The question is at which biaxial strain in the (001) plane the strain normal to the plane of Ba2ZrHfO6 (Fm-3m) reaches -0.27 %, to within 0.05 %. We answer it by calculation with PBEsol in VASP 6.6.1. We should keep in mind that runs can only be made at the following settings: -1, -0.5, +0.5 and +1 %.

Starting at -0.5 %, we find 0.26 %.

The value so far is too high. Since a crystal that is stretched in a plane usually gets thinner across it, the next setting should lie on the side this indicates, and so we take +0.5 %, which gives -0.25 %.

The result is close enough to the target of -0.27 %, and no further runs are needed.